**Choice of a crystal with a prescribed longitudinal speed of sound from crystals of three elements**

Among 13 crystals of three elements, one with a longitudinal speed of sound of 5.105 km/s, within 0.100 km/s, was sought by calculating candidates in sequence with UPET and PET-OMat-S. The mean atomic mass of each candidate is already known and is listed below.

| candidate | mean atomic mass (u) |
|---|---|
| Si4GeSn3 (P-43m) | 68 |
| NiHS2 (Cmcm) | 31 |
| Al5Co3Rh2 (P-6m2) | 52 |
| Mn6FePd (Pm-3) | 61 |
| TbNiSb (half-Heusler) | 113 |
| Zn3Te2S (P3m1) | 81 |
| WSnS4 (Imma) | 72 |
| Hf2Nb3N5 (R-3m) | 71 |
| Zr2FeCu3 (R-3m) | 71 |
| TiSi2C3 (P3m1) | 23 |
| Ta3BeGa (Cmmm) | 124 |
| Ta4VC5 (Immm) | 83 |
| ZrSiGe2 (Amm2) | 66 |

Among crystals of three elements, a higher mean atomic mass has mostly gone with a lower longitudinal speed of sound in earlier results. This guided the choice of candidates. A first calculation for Si4GeSn3 gave 4.994 km/s. The value was too low. ZrSiGe2 has a lower mean atomic mass (66 u) and gave 5.083 km/s. Its value matches the target of 5.105 km/s within the tolerance, so this is the crystal I was looking for.